Search over pressure for a specified minimum direct gap of ZnSiN2 (R3m)

At what pressure does ZnSiN2 (R3m) have a minimum direct gap of 0.93 eV, within 0.01 eV? This is determined by calculation, using PBE+D3(BJ) in Quantum ESPRESSO 7.5. Calculations can only be run at the following settings: 0, 3, 6 and 9 GPa.

At 6 GPa the result is 0.89 eV. The result falls short of the target, but one run cannot show the trend. A second run at 3 GPa gives 0.82 eV. On a linear estimate the target lies at roughly 7.7 GPa, so the next run was at 9 GPa. It gives 0.96 eV. Neither 6 GPa nor 9 GPa gives a result within tolerance, although the target of 0.93 eV lies between them and no setting sits between the two. The closer of the pair is 9 GPa, with 0.96 eV. Interpolating linearly gives an estimate of about 7.7 GPa.